The task is to find, among 10 crystals of three elements, a crystal whose minimum direct gap is 3.25 eV to within 0.10 eV. Each candidate is calculated in turn with PBE, using CP2K 2026.2. Earlier calculations already give the mean nearest-neighbour distance for each candidate, as listed in the following table.

```json
[
  {"candidate": "Ga4As3P", "structure": "P3m1", "mean nearest-neighbour distance (Å)": 2.454},
  {"candidate": "HfGeO3", "structure": "Amm2", "mean nearest-neighbour distance (Å)": 1.968},
  {"candidate": "Si2GeN4", "structure": "I-42d", "mean nearest-neighbour distance (Å)": 1.771},
  {"candidate": "CaSnO2", "structure": "R3m", "mean nearest-neighbour distance (Å)": 2.222},
  {"candidate": "Ge2TeS", "structure": "R-3m", "mean nearest-neighbour distance (Å)": 2.817},
  {"candidate": "SrCdF4", "structure": "P4/mmm", "mean nearest-neighbour distance (Å)": 2.435},
  {"candidate": "ScPdSb", "structure": "half-Heusler", "mean nearest-neighbour distance (Å)": 2.771},
  {"candidate": "Zr2TiO6", "structure": "I4/mmm", "mean nearest-neighbour distance (Å)": 2.167},
  {"candidate": "Cd3Se2S", "structure": "I-4m2", "mean nearest-neighbour distance (Å)": 2.639},
  {"candidate": "AlIn3P4", "structure": "R3m", "mean nearest-neighbour distance (Å)": 2.504}
]
```

Since earlier results for crystals of three elements show that those with a larger mean nearest-neighbour distance mostly have a smaller minimum direct gap, we let the mean nearest-neighbour distance guide our choice. We begin the search with ScPdSb, obtaining a minimum direct gap of 1.09 eV. That falls short of the target, so we move to CaSnO2, which has a smaller mean nearest-neighbour distance of 2.222 Å. The calculation gives 2.31 eV. A straight line through the last two results puts the target at a mean nearest-neighbour distance of about 1.799 Å. Nearest remaining: Si2GeN4 (1.771 Å), which gives 3.23 eV. This matches the target of 3.25 eV, so the search stops after three runs.